At what thickness of a film with (010) faces is the mean nearest-neighbour distance of CsGeBr2Cl (Cm) equal to 2.7626 Å, within 0.0020 Å? We answer with PBE+D3(BJ) runs in SIESTA. Runs are possible only at 4, 8, 12 and 16 Å.

Run 1, at 4 Å, gives 2.7322 Å. Result of the first run: too low, at the end of the range. Hence the search continues on the one remaining side, with 8 Å, which gives 2.7445 Å. The last step went the right way but not far enough, so the next run is at 16 Å, further on. It gives 2.7708 Å. Between 8 Å and 16 Å the result crosses the target, so the next setting is 12 Å. It gives 2.7613 Å. This matches 2.7626 Å within the tolerance, which ends the search.

The table below collects each run in turn, from first to last.

| thickness (Å) | mean nearest-neighbour distance (Å) |
|---|---|
| 4 | 2.7322 |
| 8 | 2.7445 |
| 16 | 2.7708 |
| 12 | 2.7613 |